For Y2C3N6 (C2/m), the biaxial strain in the (001) plane is to be found at which the band gap equals 2.26 eV within 0.01 eV. To this end, a series of calculations is performed in VASP with LDA. The calculations were performed on crystal structures that had first been relaxed with HSE06. Runs were possible at -4.5, -3, -1.5 and 0 % only, and the discussion below is confined to these settings.

At 0 %, the initial calculation yields a value of 2.32 eV. With the initial run placed at the end of the range and its result lying above the target, every remaining candidate setting lies on a single side. Of these, −1.5 % is taken next, and it gives 2.26 eV. This lies within the tolerance, and the search therefore ends after two runs.